**Finding the thickness of a film with (11-20) faces that gives MgAl2N2 (R-3m) the mean nearest-neighbour distance I want**

The aim is to locate the thickness of a film with (11-20) faces for which the mean nearest-neighbour distance of MgAl2N2 (R-3m) comes to 1.9399 Å within 0.0030 Å, using PBE in VASP 6.6.1. Runs are only possible at 4.5, 6.1, 7.6 and 9.1 Å, so the answer has to come from one of those settings.

At 6.1 Å, the first result is 1.9086 Å.
The value is below the target. With only one run there is no way to know which direction helps, so a second calculation at 7.6 Å follows and yields 1.9285 Å.
The change was in the right direction, though not enough of it, so the next run continues to 9.1 Å. The result is 1.9390 Å.
That falls within the tolerance, so no further runs are needed.